Which of 14 crystals with the rock-salt structure has a Young's modulus of 460.18 GPa, within 20.00 GPa? We calculate Young's modulus for one candidate at a time, at the PW91 level with SIESTA 5.4.2.

Earlier calculations give the mean nearest-neighbour distance of each candidate, as listed below.

```
candidate	mean nearest-neighbour distance (Å)
PbSe	3.12
ZrAs	2.74
SnSe	3.05
HfC	2.33
MgO	2.14
YS	2.77
LaS	2.95
KF	2.70
HfN	2.27
CdSe	2.87
CsF	3.03
TiN	2.13
MgTe	3.00
LaP	3.03
```

For crystals with the rock-salt structure, earlier results show that a larger mean nearest-neighbour distance mostly goes with a lower Young's modulus. This trend guides the choice of the next candidate.

For HfN, the first candidate, the calculated Young's modulus is 396.21 GPa.

A smaller mean nearest-neighbour distance is needed, and TiN (2.13 Å) is calculated next, returning 460.51 GPa.

Matching the target of 460.18 GPa, this crystal is the one sought, found after two runs.